Target for this search: a mean nearest-neighbour distance of 2.4153 Å for Ni8Si7Ge (Pm), within 0.0070 Å, set by choosing the share of Ni replaced by Pt. The runs are done with PBE in the unnamed plane-wave code. At present, the calculations can be carried out at 0, 37.5, 62.5, 87.5 and 100 % only.

At 62.5 %, the first result is 2.3809 Å. As the value is below the target and the direction is not yet known, a run at 87.5 % follows. The result is 2.4115 Å. With this result inside the tolerance, no further runs are needed.